A crystal with a set maximum gap near the Fermi level, sought among point defects in crystals that contain aluminium

Among 9 point defects in crystals that contain aluminium, one with a maximum gap near the Fermi level of 4.4 eV, within 0.2 eV, is to be found. Candidates are calculated one at a time with PBEsol in VASP 6.6.1. Known distance to the site's neighbours of the candidates, from previous calculations:

```
candidate  crystal structure                      defect  mean distance to neighbours (Å)
Al3GaP4               Pmn2_1                    16.7% Sn                            2.581
GaAlN2                  P3m1   C-doped, cell of 36 atoms                            1.952
ScAlO3                   R32                      25% Mg                            2.105
AlBN2                  P-4m2  In-doped, cell of 32 atoms                            2.032
AlSb                wurtzite  Ti-doped, cell of 36 atoms                            2.696
Al2O3                   R-3c  Zn-doped, cell of 40 atoms                            2.038
La2ScAlO6                R-3  Ti-doped, cell of 40 atoms                            2.009
AlInAsP                  R3m  Pb-doped, cell of 28 atoms                            2.754
Al4AsP3                  R3m  Ge-doped, cell of 32 atoms                            2.445
```

The choice was guided by earlier results for point defects in crystals that contain aluminium: where the distance to the site's neighbours is larger, the maximum gap near the Fermi level is mostly smaller.

The first candidate is Zn-doped Al2O3, with a maximum gap near the Fermi level of 5.4 eV. Above target, so the next candidate has a larger distance to the site's neighbours: ScAlO3 with 25% Mg at 2.105 Å, giving 4.4 eV. With this, a crystal matching the target of 4.4 eV is identified. The search ends here.